Setting the maximum gap near the Fermi level of Si3GeO8 (C2/m) through the share of O replaced by N

At which share of O replaced by N does the maximum gap near the Fermi level of Si3GeO8 (C2/m) come to 2.28 eV, within 0.07 eV? I answered this with calculations using LDA in CP2K. Before these calculations, I relaxed all structures with PBEsol. Only 0, 4.17, 6.25 and 12.5 % can be used as settings.

The first run, at 4.17 %, gives 2.74 eV.

The first result exceeds the target. To find out which way to go, I made a second run at 12.5 % and obtained 2.30 eV.

This falls within the tolerance, which ends the search after two runs.